For Zn2Cd3Hg3Se8 (Cmm2) I look for the biaxial strain in the (001) plane at which the volume per atom comes to 27.540 Å³, within 0.020 Å³, using r2SCAN calculations in the unnamed code. The runs I have available cover 0, +0.8, +1.6 and +2.4 % and nothing in between.

The first run, at +1.6 %, gives 27.661 Å³.

The value so far is too high. Since stretching a crystal usually gives it more volume, I move to +0.8 %, which gives 27.549 Å³. The result lies within the tolerance of the target, so I am done after two runs.